Finding the biaxial strain in the (0001) plane at which Ti4Al2CN (P-3m1) reaches a target density

The aim here is to find the biaxial strain in the (0001) plane at which the density of Ti4Al2CN (P-3m1) equals 4.297 g/cm³ to within 0.006 g/cm³. The calculations use PBEsol as implemented in VASP. Calculations are available only at -1.5, -1, -0.5 and 0 %.

Beginning at 0 %, the calculation returns 4.251 g/cm³. It is known that stretching a crystal usually lowers its density. Given a result that is too low, the search continued with −0.5 %, which gave 4.280 g/cm³. A linear estimate from the last two runs places the target near −0.79 %. The closest setting that can be used is −1 %, and it yields 4.310 g/cm³. Between −1 % and −0.5 % no further setting is available, and neither of their results lies within the tolerance of the target value. The target, 4.297 g/cm³, would be reached at about −0.78 % on a straight line between them. The closest result is that of −1 %, 4.310 g/cm³.